Which of 8 crystals of space group P-4m2 that contain phosphorus has a Young's modulus of 80.48 GPa, within 2.00 GPa? We calculate the Young's modulus with SevenNet-0 in SevenNet 0.13.0, one candidate at a time.

Each candidate already has a calculated mean nearest-neighbour distance. The values are these:

```
candidate  mean nearest-neighbour distance (Å)
B2AsP                                   2.0094
In2AsP                                  2.6043
Al6AsP5                                 2.3901
CuPTe2                                  2.6015
AlInP2                                  2.4436
Ga2AsP                                  2.4158
Al2AsP                                  2.4099
Ga2SbP                                  2.4753
```

In crystals of space group P-4m2 that contain phosphorus, a larger mean nearest-neighbour distance usually comes with a lower Young's modulus, according to earlier results. The search relies on this. The first candidate is Ga2SbP, with a Young's modulus of 52.32 GPa. Since the value is too low, we choose Al6AsP5, whose mean nearest-neighbour distance is smaller at 2.3901 Å. Its result is 86.14 GPa. From a straight line through the last two points, the target falls at a mean nearest-neighbour distance of about 2.4044 Å. We take Al2AsP (2.4099 Å), the nearest one left, and get 94.19 GPa. Against the rule of thumb, Al2AsP lands further from the target. The mean nearest-neighbour distance is clearly not the only factor. Since the value is too high, we choose AlInP2, whose mean nearest-neighbour distance is larger at 2.4436 Å. Its result is 81.08 GPa. This crystal meets the target of 80.48 GPa. The search ends after four runs.